Searching crystals of space group I4/mmm for a given maximum zone-centre phonon frequency without LO shift

The task is to find, among 9 crystals of space group I4/mmm, a crystal whose maximum zone-centre phonon frequency without LO shift is 579.44 cm⁻¹ within 20.00 cm⁻¹. I run SevenNet-l3i5 in SevenNet for one candidate after another. Here is the mean nearest-neighbour distance of each candidate, as known from previous calculations.

```
candidate  mean nearest-neighbour distance (Å)
Zn2Cd3S5                                2.6246
Mg5Zn2O7                                2.1330
Hf2Pb3O7                                2.2053
K5Br4Cl                                 3.2823
CeAl2Ir2                                2.6273
Y2AuO4                                  2.1993
Ba3Zr2Te7                               3.0102
BaMgAs                                  2.8455
HfAl2CN2                                1.9717
```

In earlier results for crystals of space group I4/mmm, the mean nearest-neighbour distance and the maximum zone-centre phonon frequency without LO shift mostly move in opposite directions: a larger mean nearest-neighbour distance usually means a lower maximum zone-centre phonon frequency without LO shift. I let this guide the search.

I start with Ba3Zr2Te7. The calculation gives 186.28 cm⁻¹. Too low. The next candidate should have a smaller mean nearest-neighbour distance, so I pick Y2AuO4 (2.1993 Å), which gives 568.13 cm⁻¹. That fits 579.44 cm⁻¹ within the tolerance, and the search ends after two runs.